The task is to find which of 9 crystals that contain manganese has an elastic constant C11 of 160 GPa, to within 7 GPa. Calculations with MACE-MPA-0 in MACE give the elastic constant C11 of one candidate at a time. For each candidate, earlier calculations already provide the volume per atom. The following table summarises these values.

| candidate | structure | volume per atom (Å³) |
|---|---|---|
| Mn4C3O | R-3m | 9.4 |
| MnAl2Ag | P4/mmm | 14.7 |
| MnCdSe2 | R-3m | 22.2 |
| MnNi3Pt3Ru | P4mm | 13.6 |
| MnWAs | P4/nmm | 14.2 |
| MnCdCoSi | P4mm | 13.7 |
| MnFe2Pt9 | P4/mmm | 15.1 |
| La2MnGa6 | Fm-3m | 20.3 |
| MnPtAs | P4_2/mmc | 18.4 |

Earlier results indicate that, within crystals that contain manganese, the elastic constant C11 is mostly lower where the volume per atom is larger. This trend guides the selection.

1. We begin with MnFe2Pt9 and obtain 335 GPa.
2. That is too high, so the next candidate has a larger volume per atom: MnCdSe2, at 22.2 Å³. It gives 100 GPa.
3. The linear estimate from the two latest results points to a volume per atom near 20.4 Å³. The closest remaining candidate is La2MnGa6, at 20.3 Å³, which yields 140 GPa.
4. The last two results, joined by a straight line, reach the target at a volume per atom of about 19.4 Å³. Next comes MnPtAs, the closest left at 18.4 Å³, which gives 162 GPa.

The search therefore ends with this crystal, after four runs.